## A computational search of crystals of space group P2/m for a specified formation energy

This search targets a formation energy of -0.601 eV/atom, within 0.100 eV/atom, among 13 crystals of space group P2/m. Each candidate is calculated separately with PBEsol in SIESTA.

Each candidate's mean atomic mass, known in advance, is given in the table.

```
candidate	mean atomic mass (u)
Hf2TiN3	74
Zr2GeSnO8	42
Sr5SbP2O12	41
HfW3O8	72
Cd3Ni4Ge3	79
HfTaNb2N4	75
Hf3NbO8	63
NbVAs2Cl2	61
LaScO3	46
Ni2CuAgSn4	95
CoCuAg2	85
In6Co2CuAu3	122
ZrTi2N3	38
```

Guided by earlier results for crystals of space group P2/m, in which the formation energy is mostly higher where the mean atomic mass is higher, the search proceeds accordingly.

The first candidate is Cd3Ni4Ge3, with a formation energy of -0.130 eV/atom.

This is too high, so a crystal with a lower mean atomic mass follows: HfW3O8, with 72 u. It gives -2.314 eV/atom.

Linear estimation gives a mean atomic mass of about 77 u for the target. Among the candidates left, HfTaNb2N4 lies nearest at 75 u, and its result is -1.569 eV/atom.

Within the candidate set, the search yields no hit. The expected mean atomic mass of the wanted crystal, inferred from the results and the guiding rule, lies between 75 u and 79 u. No untried candidate falls in this range. The closest computed value is -0.130 eV/atom, for Cd3Ni4Ge3.